At which biaxial strain in the (11-20) plane does the minimum optical phonon frequency of Os (hcp) reach 106.99 cm⁻¹, within 0.80 cm⁻¹? Calculations with SevenNet-l3i5 in SevenNet answer this. The available settings are 0, +1, +2 and +3 %, and no others.

At 0 %, the first run gives 118.21 cm⁻¹.

The first run sat at an end of the range. Its value was too high. So only the settings on one side are left. We try +2 % next and get 107.02 cm⁻¹. The result is close enough to 106.99 cm⁻¹. The search ends after two runs.